Goal: find the pressure at which CaTiO3 (cubic perovskite) has a band gap of 1.962 eV within 0.005 eV, using PBEsol calculations in VASP. Runs are possible only at 0, 4, 8, 12 and 16 GPa.

A first calculation at 0 GPa returns 1.857 eV. With the first run at a limit of the range and its value too low, the remaining choices all lie on one side. The run at 4 GPa yields 1.889 eV. Drawing a straight line through the last two points puts the target near 13.1 GPa, so 12 GPa comes next and gives 1.942 eV. Following a straight line through the last two runs leads to about 15.0 GPa. At 16 GPa, nearest to that, the result is 1.964 eV. This falls within the tolerance, so the search for 1.962 eV ends with four runs.